You wanted to know what share of Ge replaced by Si brings the mean nearest-neighbour distance of Pt2Ge (P-62m) to 2.454 Å, give or take 0.002 Å. I ran PET-OMAD-S calculations in UPET to find out. We can run at 0, 33.3, 66.7 and 100 %, but not at anything in between or beyond those.

Starting at 0 %, I obtained 2.485 Å. The first run used a setting at one end of the range, and its result was too high. That leaves only the settings on one side, so I tried 33.3 % next, which gave 2.458 Å. Still short of the target, though heading the right way, so I pushed on to 66.7 % and got 2.454 Å. That falls within the tolerance, so no further runs were needed.